The aim here is to find the biaxial strain in the (010) plane at which W3MoSi7Ge (Amm2) has a strain normal to the plane of 1.61 %, within 0.20 %, using PBE calculations in VASP. The workflow supports runs at the following settings only: -3, -1.5, +1.5 and +3 %.

A first calculation at -1.5 % returns 0.80 %. At this point the result is too low. It is known that a crystal that is stretched in a plane usually gets thinner across it, so the search moves to -3 %, obtaining 1.66 %. That is within the tolerance of the target value, and no further runs are needed. Between the runs made, the value of 1.61 % itself would be reached at approximately -2.91 %.